The aim is to identify which of 10 crystals of three elements has a transverse speed of sound of 3.747 km/s within 0.100 km/s. Candidates are calculated one after another with PET-OMat-S in UPET.

The volume per atom of each candidate, known from earlier calculations, is listed below.

<table>
<tr><th>candidate</th><th>volume per atom (Å³)</th></tr>
<tr><td>Si2GeC (P-4m2)</td><td>15.4</td></tr>
<tr><td>Zn3TeN4 (Pmn2_1)</td><td>13.0</td></tr>
<tr><td>RhRu3N (Pm-3m)</td><td>12.7</td></tr>
<tr><td>MgCr4Ga (P4/nmm)</td><td>13.5</td></tr>
<tr><td>Ti2RhRu (P4/mmm)</td><td>14.8</td></tr>
<tr><td>Nb2CrSi6 (C222)</td><td>13.9</td></tr>
<tr><td>NbSi5C6 (P3m1)</td><td>11.1</td></tr>
<tr><td>ZnCdAs4 (F222)</td><td>24.5</td></tr>
<tr><td>VMo3N2 (C2/m)</td><td>11.9</td></tr>
<tr><td>CrMoSb4 (P2)</td><td>23.4</td></tr>
</table>

The choice of candidates is guided by earlier results for crystals of three elements, in which a larger volume per atom mostly goes with a lower transverse speed of sound. The first candidate is MgCr4Ga, for which a transverse speed of sound of 3.253 km/s is obtained. This result is below the target, so a crystal with a smaller volume per atom is taken next: NbSi5C6, whose volume per atom is 11.1 Å³. It gives 5.505 km/s. From the last two results, a linear estimate points to a volume per atom of roughly 13.0 Å³. Among those left, Zn3TeN4 is closest with 13.0 Å³. It returns 3.419 km/s. A linear estimate from the last two results places the target near a volume per atom of 12.7 Å³. The closest remaining candidate is RhRu3N, at 12.7 Å³, which yields 3.642 km/s. The last result falls short of the target. A candidate with a smaller volume per atom is therefore calculated: VMo3N2 (11.9 Å³), which yields 3.780 km/s. This is within the tolerance around the target of 3.747 km/s, so this crystal is the one sought. The search is ended after five runs.